At what pressure does the lattice parameter a of Te2C (Pa-3) come to 7.0335 Å, within 0.0400 Å? This is answered by calculations with r2SCAN+D3(BJ), carried out in VASP. Calculations exist at 0, 1.5, 3 and 6 GPa. Settings in between were not run.

A first run is made at 0 GPa. It gives 7.5581 Å. The value so far is too high. Since pressure usually shortens the lattice parameters, the next run uses 3 GPa, which gives 7.0403 Å. This meets the target of 7.0335 Å within the tolerance. The search took two runs in total.